# Finding a target lattice parameter a among crystals with the zinc-blende structure

Among 13 crystals with the zinc-blende structure, I searched for a lattice parameter a of 6.57 Å within 0.09 Å, running r2SCAN+rVV10 in VASP for one candidate at a time. The table lists the candidates and their mean atomic mass, which is known in advance.

```
candidate  mean atomic mass (u)
SnTe                     123.16
CdTe                     120.00
HgSe                     139.78
CuI                       95.22
BeTe                      68.31
InAs                      94.87
GaAs                      72.32
HgTe                     164.09
CuO                       39.77
BeSe                      43.99
NiO                       37.35
PtSe                     137.03
LiF                       12.97
```

The choice is guided by earlier results for crystals with the zinc-blende structure, where a higher mean atomic mass mostly came with a larger lattice parameter a.

The first run, for BeTe, gives 5.65 Å. Below target, so the next candidate has a higher mean atomic mass: CdTe at 120.00 u. It gives 6.53 Å. That is close enough to 6.57 Å to be within the tolerance, so this crystal is the one sought.